Calculations with the unnamed plane-wave code, using PBE, are employed to determine the pressure at which the lattice parameter c of HfZn2SnN4 (Pc) equals 5.8902 Å to within 0.0080 Å. Calculations are, however, available only at 0, 4, 8 and 16 GPa, so the answer must be drawn from these settings alone.

We begin at 0 GPa, which gives 5.9338 Å. Because pressure usually shortens the lattice parameters, a value that is too high indicates which side of the range to explore. The next run, at 4 GPa, yields 5.8852 Å. With the target met to within the tolerance, nothing further is required.